To find a crystal among 10 crystals of space group I-4m2 with a minimum direct gap of 0.68 eV (within 0.10 eV), candidates were calculated one after another at the SCAN level using VASP 6.6.1. The geometries were taken from earlier relaxations performed with PBEsol.

The mean atomic mass of each candidate, which was already known, is listed in the following table.

```
candidate   mean atomic mass (u)
Mg2Zn3O5                      32
Pb5SeS4                      124
Al5SbAs2P2                    47
B3AsN2                        23
Ga3AsP2                       58
LaNbSi2O8                     35
Sc2GeTe4                      96
B3PN2                         15
In5SbP4                       82
Mg7Se2S5                      35
```

Earlier results for crystals of space group I-4m2 show that those with a higher mean atomic mass mostly have a smaller minimum direct gap. This guides the choice among the candidates.

We began with Mg7Se2S5, whose minimum direct gap comes out as 3.61 eV. As the result is too high, Pb5SeS4 was taken next because of its higher mean atomic mass, 124 u, and it gives 0.74 eV. The search therefore ends with this crystal, which is the one that was sought.